Selecting from crystals that contain copper by mean nearest-neighbour distance

This search covers 10 crystals that contain copper. We seek a mean nearest-neighbour distance of 2.6127 Å within 0.0200 Å. Each candidate is calculated in turn with PBEsol in VASP.

The table lists the mean atomic mass of each candidate, which is already known.

| candidate | structure | mean atomic mass (u) |
|---|---|---|
| CsCuO2 | Cmcm | 57 |
| NaCu4S4 | P-3m1 | 45 |
| CoCuAu2Sn4 | P2/m | 124 |
| NaCuBr2 | R-3m | 62 |
| InNi6CuAu4 | Pmm2 | 110 |
| SrCu2Se2 | I4/mmm | 75 |
| Cu3Ag2Se4 | P-43m | 80 |
| SrLa2Cu2O6 | I4/mmm | 54 |
| Al3Cu2Ir | P4/mmm | 67 |
| YGa3Cu4O8 | C2/m | 43 |

This trend holds for crystals that contain copper in earlier results: a higher mean atomic mass mostly means a larger mean nearest-neighbour distance. It guides the next choice. The first candidate is InNi6CuAu4. Its mean nearest-neighbour distance comes out at 2.4682 Å. Since the value is too low, we try CoCuAu2Sn4. Its mean atomic mass of 124 u is higher. The result is 2.6150 Å. CoCuAu2Sn4 gives 2.6150 Å and so meets the target of 2.6127 Å after two runs.